The question is which of 15 silver-doped crystals has a change in volume per atom equal to 7.0 % to within 0.2 %. Candidates are calculated one after another with PBE, using Quantum ESPRESSO.

Earlier calculations give the following values of distance to the site's neighbours for the candidates.

| candidate | crystal structure | defect | mean distance to neighbours (Å) |
|---|---|---|---|
| Sr2TiSnO6 | I4/m | Ag-doped, cell of 40 atoms | 2.8856 |
| Si3GeO8 | Cmmm | Ag-doped, cell of 24 atoms | 2.0118 |
| CaMgF4 | Cmmm | Ag-doped, cell of 24 atoms | 2.2986 |
| MgTiB2O6 | R-3 | Ag-doped, cell of 40 atoms | 2.2812 |
| Na2Pt | Cmcm | Ag-doped, +1.5% biaxial strain in the (10-10) plane, cell of 24 atoms | 3.2455 |
| CoNi2S4 | I4_1/amd | Ag-doped, cell of 28 atoms | 2.4145 |
| CdSiN2 | R3m | Ag-doped, cell of 28 atoms | 2.2365 |
| NaLiPt4 | F-43m | Ag-doped, cell of 24 atoms | 3.1083 |
| TiZnGa2 | P4/mmm | Ag-doped, cell of 32 atoms | 2.8160 |
| SiO2 | I-42d | Ag-doped, cell of 24 atoms | 2.0343 |
| ZnBeO2 | I-42d | Ag-doped, cell of 40 atoms | 2.1748 |
| Rb2Mg2BiSb | P4mm | Ag-doped, cell of 24 atoms | 3.0162 |
| Au | fcc | Ag-doped, cell of 27 atoms | 2.9303 |
| ZnTe | zinc blende | Ag-doped, cell of 32 atoms | 2.7588 |
| PdIr2 | I4/mmm | Ag-doped, cell of 27 atoms | 2.7703 |

For silver-doped crystals, earlier results indicate that distance to the site's neighbours and change in volume per atom mostly move in opposite directions: a larger distance to the site's neighbours goes with a smaller change in volume per atom. This relation is used to select candidates.

Starting with Ag-doped Au, the calculation yields a change in volume per atom of −0.1 %. Below target. Selecting a smaller distance to the site's neighbours: Ag-doped Si3GeO8, distance to the site's neighbours 2.0118 Å, result 7.0 %. The result agrees with the target of 7.0 % within the tolerance. This crystal is therefore the one sought, found after two runs.